## A search among crystals that contain iron for a given net spin moment per atom

Which of 11 crystals that contain iron has a net spin moment per atom of 0.25 μB, within 0.06 μB? The net spin moment per atom is calculated for one candidate at a time, with vdW-DF-C09 in SIESTA 5.4.2. All structures come from an earlier relaxation with PBE. The table below shows the density of states near the Fermi level for each candidate. The values come from earlier calculations.

\begin{tabular}{lrr}
\hline
candidate & structure & DOS within 0.2 eV of the Fermi level (states/eV per atom) \\
\hline
La2Ga4FeNi & Amm2 & 0.75 \\
FeNiPt2 & P4/mmm & 0.87 \\
Fe2Co2Ni & C2/m & 0.96 \\
FeNi & WC type & 0.88 \\
Fe2Co2N & P4/mmm & 0.93 \\
FeMo2 & Fmmm & 0.70 \\
Cr2FeSe2S2 & C2/m & 0.56 \\
Fe5Co2Ni2Pd & P4/mmm & 1.15 \\
FeNi & C2/m & 0.88 \\
FeNi & R-3m & 0.91 \\
FeNiIr2 & P4/mmm & 1.26 \\
\hline
\end{tabular}

Among crystals that contain iron, a higher density of states near the Fermi level mostly goes with a larger net spin moment per atom. This follows from earlier results and guides the search.

1. The first candidate is FeNiIr2. Its net spin moment per atom comes out at 0.84 μB.
2. The result is above the target. The next choice is Fe5Co2Ni2Pd, with a lower density of states near the Fermi level of 1.15 states/eV per atom. It gives 1.88 μB.
3. This goes against the rule of thumb. Fe5Co2Ni2Pd moved the result away from the target, so other factors besides the density of states near the Fermi level matter. The search continues. Since the value is too high, we move to a lower density of states near the Fermi level. The candidate is Cr2FeSe2S2 (0.56 states/eV per atom), which gives 0.29 μB.

The value fits the target within the tolerance. The search ends after three runs.